Dependence of the density of BaZnBO3F (P-6) on share of Zn replaced by Mg

The aim is the share of Zn replaced by Mg giving BaZnBO3F (P-6) a density of 4.7 g/cm³, within 0.1 g/cm³, found by PBE calculations in VASP. Results are available solely for 0, 33.3, 66.7 and 100 %.

Initially, at 33.3 %, the value is 4.5 g/cm³. To learn which way raises the value, which is too low, a second run at 100 % follows, with 4.1 g/cm³. That step moved away from the target, so the search turns to 0 %, with 4.7 g/cm³. The result matches the target of 4.7 g/cm³ within the tolerance, so the search ends after three runs.